# Search among point defects in crystals that contain sulfur for a given change in volume per atom

Using PBE+D3(BJ) in VASP 6.6.1, candidates from 14 point defects in crystals that contain sulfur are calculated in turn to find a change in volume per atom of −1.2 %, within 0.2 %. Each candidate and its distance to the site's neighbours, computed earlier:

| candidate | crystal structure | defect | mean distance to neighbours (Å) |
|---|---|---|---|
| Ga4Se3S | P3m1 | P-doped, cell of 32 atoms | 2.3134 |
| TiSnS4 | P-3m1 | In-doped, cell of 24 atoms | 2.6017 |
| GaIn3Se2S2 | P3m1 | Cd-doped, −3% biaxial strain in the (0001) plane, cell of 32 atoms | 2.5779 |
| ZrHfTi2S8 | P2/m | 12.5% Cl | 2.6108 |
| Sn2TeSeS2 | P3m1 | I-doped, +1% biaxial strain in the (0001) plane, cell of 24 atoms | 3.0903 |
| AlAsSe2S2 | P-4 | Si-doped, cell of 24 atoms | 2.2213 |
| PtSnSe2S2 | Pm | Br-doped, cell of 24 atoms | 2.8582 |
| W3Se2S4 | P3m1 | I-doped, cell of 36 atoms | 2.7895 |
| PdPtTe2S2 | Pm | Cl-doped, cell of 24 atoms | 2.5323 |
| WSeS | P3m1 | 16.7% Bi | 2.9510 |
| PtSnS4 | P2/m | Br-doped, cell of 24 atoms | 2.8356 |
| ZrS2 | CdI2 type | Bi-doped, cell of 27 atoms | 2.7471 |
| VWTe2S2 | P-6m2 | Cr-doped, cell of 24 atoms | 2.6272 |
| Sn5Se6S4 | P-3m1 | 25% P | 2.5404 |

The choice follows earlier results for point defects in crystals that contain sulfur: those with a larger distance to the site's neighbours mostly have a larger change in volume per atom as well.

1. The search begins with I-doped Sn2TeSeS2, whose change in volume per atom is 0.8 %.
2. Since the value is too high, Br-doped PtSnS4 is tried next for its smaller distance to the site's neighbours of 2.8356 Å. It gives 2.0 %.
3. Against the rule of thumb, Br-doped PtSnS4 moved the result away from the target. So the distance to the site's neighbours is not the only factor. Searching on. Since the value is too high, P-doped Ga4Se3S is tried next for its smaller distance to the site's neighbours of 2.3134 Å. It gives −1.3 %.

That matches the target of −1.2 % within the tolerance. Search done after three runs.